Among 12 crystals that contain chlorine, we look for one with a band gap of 0.86 eV, to within 0.10 eV. Each candidate is calculated in turn with vdW-DF-cx, using SIESTA. The following table lists the formation energy for each candidate, taken from earlier calculations.

```
candidate  structure  formation energy (eV/atom)
NiCl2           R-3m                       -0.84
AlAgNCl          R3m                        0.03
AlAuPCl          R3m                       -0.32
TiBr2Cl2          P2                       -1.75
Cs3BrCl2        Immm                       -2.31
KAl2TlCl8       Cmmm                       -1.83
Cd2I3Cl         R-3m                       -1.07
PdBrCl           R3m                       -0.48
SnBN2Cl        I-4m2                       -0.42
Ba2Cl2O         Ibam                       -2.98
SnCl2      CdI2 type                       -1.33
AlAuNCl          R3m                        0.08
```

Earlier results for crystals that contain chlorine show that those with a higher formation energy mostly have a smaller band gap, and this guides the choice.

We start with SnBN2Cl, which gives 0.56 eV. That is too low, so we turn to a crystal with a lower formation energy: PdBrCl, whose formation energy is -0.48 eV/atom. It gives 0.00 eV. With PdBrCl, the value went the wrong way despite the rule of thumb. Evidently the formation energy is not the only factor, and the search goes on. Since the value is too low, we pick a candidate with a lower formation energy. That is Cd2I3Cl, at -1.07 eV/atom, which yields 1.90 eV. Treating the last two results as lying on a straight line, we expect the target near a formation energy of -0.75 eV/atom. We take NiCl2, whose formation energy of -0.84 eV/atom is closest, and get 0.82 eV. The search is complete after four runs, since this crystal meets the requirement.